At which strain along [001] under uniaxial stress does the band gap of ZrO2 (Pca2_1) reach 3.789 eV, within 0.005 eV? We answer this with calculations using PBE in VASP 6.6.1. Runs are available at 0, +0.75, +1.5 and +2.25 % and at no other settings.

The first run, at 0 %, gives 3.850 eV. The value from the first run, made at the end of the range, is too high. The remaining settings all lie on one side, so +0.75 % comes next. It yields 3.825 eV. A straight line through the last two runs reaches the target at about +1.83 %. The nearest available setting is +1.5 %, which gives 3.792 eV. This is within the tolerance of the target, so the search ends here after three runs.